Which of these 10 crystals of space group R-3m has an electronic permittivity of 3.52, within 0.10? We calculate the electronic permittivity for one candidate at a time, using PBE+D3(BJ) in VASP. Earlier calculations give us the band gap of every candidate, listed here:

| candidate | band gap (eV) |
|---|---|
| ZnCl2 | 4.206 |
| MgCl2 | 5.587 |
| MgAl2Se2S2 | 2.316 |
| CaCl2 | 5.172 |
| Cd2I3Cl | 1.900 |
| CdCl2 | 3.426 |
| HfNCl | 2.183 |
| CdBr2 | 2.723 |
| CsNaF2 | 5.623 |
| ZrNCl | 1.760 |

Earlier results tell us something useful about crystals of space group R-3m: when the band gap is larger, the electronic permittivity is mostly lower. This guides which candidate we pick. The first candidate is ZrNCl, which gives 5.61. We are above the target, which points to a larger band gap. The next candidate is ZnCl2, with a band gap of 4.206 eV, and it gives 3.56. That is the crystal we wanted. The search ends here.